Among 8 crystals of space group P4/mmm, one with a maximum instantaneous d-shell moment of 1.764 μB, within 0.030 μB, is sought. Candidates are calculated one at a time with PBEsol+DMFT in w2dynamics. Structures had been relaxed with r2SCAN before these calculations. DMFT describes the paramagnet at 600 K.

Earlier calculations give the following values of maximum lasting d-shell moment for the candidates:

```
candidate	max. lasting moment of a d shell (μB)
TaFePb2O6	4.7
Ti2TaBi	0.1
NbAl6Mo	0.5
TiNbAl6	0.2
CdCo2Si	0.2
AgPd	0.0
NbAl3Mo4	0.1
GaNi5P	0.0
```

Among crystals of space group P4/mmm, those with a larger maximum lasting d-shell moment have mostly had a larger maximum instantaneous d-shell moment in earlier results, and the choice of candidates follows this.

AgPd comes first and gives 0.574 μB. Since the value is too low, the search moves to a larger maximum lasting d-shell moment: NbAl6Mo (0.5 μB), giving 1.755 μB. With 1.755 μB, NbAl6Mo meets the target. The search took two runs.